One candidate at a time, calculations with r2SCAN in the unnamed code determine the band gap until one of 9 crystals that contain gallium gives 0.966 eV within 0.070 eV.

Earlier calculations provide the volume per atom of every candidate. The table shows these values.

```
candidate   structure  volume per atom (Å³)
ScGaCu2O4       P-3m1                11.806
AlGa5As2P4         Cm                21.090
ScGa2InSe6      P-3m1                24.855
Ga3InB2P6          C2                17.692
NbGaO4          P-4m2                10.243
AlGa3InN5         R3m                11.984
Y2GaN3           P3m1                15.949
Al2GaIn3N6         Cm                13.088
GaInS2         P4/mmm                20.222
```

Among crystals that contain gallium, a larger volume per atom mostly goes with a smaller band gap, according to earlier results. The search uses this to choose candidates. NbGaO4 comes first and gives 2.677 eV. The value is too high, so GaInS2, with a larger volume per atom of 20.222 Å³, comes next and gives 0.000 eV. A straight line through the last two results puts the target at a volume per atom of about 16.621 Å³. Among the remaining candidates, Y2GaN3 comes nearest (15.949 Å³) and gives 0.922 eV. The search ends here, after three runs, with this crystal as the answer.